Target: a bulk modulus of 168 GPa ± 2 GPa for AlNi (CsCl type). Setting varied: pressure. Method: PET-OMAD-S in UPET 0.3.1. Runs are available only at 0, 2.5, 5 and 7.5 GPa.

The search starts at 7.5 GPa, where the value is 190 GPa. The starting run, at the edge of the range, returned a value above the target. This leaves settings on a single side. The run with 2.5 GPa follows and yields 167 GPa. The search is complete after two runs, since this value is within the tolerance. Between the runs, the interpolated setting for exactly 168 GPa is about 2.72 GPa.